Selecting from crystals that contain silicon by mean nearest-neighbour distance

The question was which of 10 crystals that contain silicon had a mean nearest-neighbour distance of 2.4859 Å, within 0.0300 Å. The mean nearest-neighbour distance was calculated for one candidate at a time with PBE in CP2K 2026.2. Each candidate's mean atomic mass was available in advance and is shown in the table below.

| candidate | mean atomic mass (u) |
|---|---|
| Si3C (P-4m2) | 24 |
| InCuSi2O6 (C2/c) | 33 |
| TiNbSi2Ge2 (F222) | 57 |
| Ge2SiN4 (Pm) | 33 |
| LuSi2 (P6/mmm) | 77 |
| Si7SnC8 (F-43m) | 26 |
| Li2CdSi2Sn (R3m) | 50 |
| SiGeSn (P3m1) | 73 |
| Si3Sn5C2 (Cm) | 70 |
| NbSi3Ge2C2 (P3m1) | 43 |

Previous results for crystals that contain silicon indicated that the mean atomic mass and the mean nearest-neighbour distance mostly rose together, with a higher mean atomic mass usually meaning a larger mean nearest-neighbour distance. This informed the selection.

First, LuSi2 was calculated, with a result of 2.5813 Å. As the result lay above the target, Si3Sn5C2 was taken next for its lower mean atomic mass of 70 u, and it gave 2.2579 Å. The value fell short of the target, and SiGeSn, whose mean atomic mass of 73 u was higher, was calculated next. It gave 2.5457 Å. The closest value obtained was 2.5457 Å, for SiGeSn. The results up to that point, read together with the rule used to choose candidates, indicated that the wanted crystal would have a mean atomic mass between 70 u and 73 u. Because no remaining candidate had a mean atomic mass within that range, the search was concluded after three runs without a match.